We want to find the biaxial strain in the (0001) plane at which Co5Cu (P-3m1) has a density of 8.827 g/cm³, give or take 0.020 g/cm³. The runs use MEAM in LAMMPS. For this question the available settings are -1.6, -0.8, 0, +0.8 and +1.6 %. Intermediate values cannot be run.

The first run, at −0.8 %, gives 8.915 g/cm³. The result so far is too high, and stretching a crystal usually lowers its density. On that basis the search continues with 0 %, which returns 8.831 g/cm³. That is close enough to the target of 8.827 g/cm³, and the search stops after two runs.